This part of the report searches for the thickness of a film with (100) faces that gives Nb8Au (I4/mmm) a work function of 3.907 eV, within 0.001 eV, based on calculations with PBEsol in the unnamed code. Only the settings 4.8, 9.7, 14.5 and 19.3 Å were available for the runs.

The search begins at 14.5 Å, where the result is 3.910 eV. Because the value is too high and the direction is not yet known, the next run was made at 4.8 Å, and it gives 3.708 eV.

The target lies between the results at 4.8 Å and 14.5 Å, so the next run was made at 9.7 Å, between the two, and it gives 3.907 eV. This is close enough to the target of 3.907 eV, so the search ended after three runs.